Target: a band gap of 1.88 eV (tolerance 0.01 eV) for MgAl2SnO6 (R32), to be reached by adjusting the pressure. Method optB86b-vdW, code VASP. Geometries were taken from a prior relaxation with r2SCAN. No settings other than 0, 4, 8 and 12 GPa can be run.

The first run, at 0 GPa, gives 1.73 eV.

The value from the first run, taken at a range limit, is under the target. The search continues on the one open side with 4 GPa, which gives 1.78 eV.

From the last two runs, a linear estimate gives roughly 12.0 GPa. The closest setting that can be used is 12 GPa. It yields 1.88 eV.

This matches the target within tolerance. Three runs in total.

All runs from the text above, in order of execution, are collected in the table below.

```json
[
  {"pressure (GPa)": 0, "band gap (eV)": 1.73},
  {"pressure (GPa)": 4, "band gap (eV)": 1.78},
  {"pressure (GPa)": 12, "band gap (eV)": 1.88}
]
```